Hf4CN3 (Cmmm): biaxial strain in the (001) plane required for a given density

We look for the biaxial strain in the (001) plane at which Hf4CN3 (Cmmm) has a density of 13.18 g/cm³, within 0.02 g/cm³. The runs use PBE in the unnamed plane-wave code. Runs can be carried out at -1, -0.5, 0, +0.5 and +1 % and at no other setting.

First run: +0.5 %, result 13.22 g/cm³.

The current result is too high. It is known that stretching a crystal usually lowers its density. The search therefore moves to +1 %, which yields 13.12 g/cm³.

No setting meets the tolerance. The target 13.18 g/cm³ lies between the results for +0.5 % and +1 %, which are neighbours, but neither result is close enough. The closest is +0.5 %, with 13.22 g/cm³. A straight line between the two results reaches the target at about +0.70 %.